At which share of Zr replaced by W does the lattice parameter b of ZrO2 (P2_1/c) come to 4.555 Å, within 0.030 Å? Calculations with PBE in the unnamed plane-wave code are used to answer this. Calculations are available only at the following settings: 0, 25, 50, 75 and 100 %.

The first run, at 0 %, gives 5.242 Å. The first run was made at a setting at one end of the range, and its value was too high, so only settings on one side remain. The next run therefore uses 25 %, which gives 5.186 Å. That moved towards the target without reaching it, so the search goes further, to 50 %, which gives 5.066 Å. This is closer, but not yet close enough, so 75 % is tried next, further in the same direction. It gives 4.814 Å. The change was in the right direction but too small. Going on to 100 % gives 4.560 Å. As this falls within the tolerance, the search is complete.